The share of O replaced by N at which the lattice parameter c of Li2PdO2 (Immm) reaches 9.2821 Å, within 0.0010 Å, is sought by calculations with PET-OMat-S in UPET 0.3.1. No settings other than 0, 4.17, 6.25 and 10 % were considered in the runs.

A first run at 0 % gives 9.2714 Å. The first run was made at the extreme setting and gave a value that is too low, so only settings on one side remain. The next run, at 6.25 %, gives 9.2875 Å.

From the last two runs, a straight line suggests about 4.2 %. The closest setting available is 4.17 %, which yields 9.2817 Å. With this, the tolerance is satisfied. In total, three runs were made.